The search covers 9 crystals that contain silicon. Target: a band gap of 4.51 eV, tolerance 0.20 eV. Each candidate is calculated separately with r2SCAN in GPAW. The table below gives the mean atomic mass of every candidate, which is known beforehand.

```
candidate    structure  mean atomic mass (u)
ZrWSi4              P2                    65
Pt2Ir2SiGe3         Pm                   128
TiSiO4           P-6m2                    23
HfSi2PbO8         Imm2                    47
Zn2SiSnAs4        Ama2                    72
ZnAu2SiS4          I-4                    77
Hf2SiPbO8           Pm                    60
WSiGe             Cmmm                    95
Si3Sn2O10         Imm2                    32
```

For crystals that contain silicon, earlier results show that those with a higher mean atomic mass mostly have a smaller band gap. The next candidate is chosen on this basis.

Candidate 1: Zn2SiSnAs4. Result: 0.00 eV. To raise the value, a crystal with a lower mean atomic mass is taken: TiSiO4, at 23 u. Its result is 4.37 eV. The target of 4.51 eV is met by this crystal, and the search stops here.